Search for a target mean nearest-neighbour distance among crystals of four elements

From a set of 11 crystals of four elements, a crystal with a mean nearest-neighbour distance of 1.993 Å, within 0.030 Å, is to be found. For this, r2SCAN+D3(BJ) calculations in the unnamed plane-wave code are carried out on one candidate after another.

Values of mean atomic mass, already available for each candidate, are as follows.

| candidate | mean atomic mass (u) |
|---|---|
| LaAl2BiO6 (P4/nbm) | 49.78 |
| In4TeSeC2 (R3m) | 86.23 |
| NbPtSe2S2 (P2/m) | 85.01 |
| ZrWMoO8 (P3m1) | 45.36 |
| GaAg2BSe4 (I-4) | 76.52 |
| ZnHgSn2O4 (P4/nmm) | 70.92 |
| TiNbSi3Ge (C2) | 49.61 |
| ZrHf2Se5S (Cm) | 97.24 |
| LiH3CS3 (Pna2_1) | 14.77 |
| Zr2HfSe2S4 (Cm) | 71.90 |
| ScAl2InN4 (P3m1) | 33.72 |

In earlier results for crystals of four elements, the mean nearest-neighbour distances and mean atomic masses mostly rise together: a higher mean atomic mass goes with a larger mean nearest-neighbour distance. The search draws on this.

1. For GaAg2BSe4, the first candidate, the result is 2.256 Å.
2. The result lies above the target. Moving to a lower mean atomic mass, the next candidate is LaAl2BiO6 (49.78 u), which gives 2.011 Å.

This satisfies the tolerance, so the crystal is the one sought. The search required two runs in total.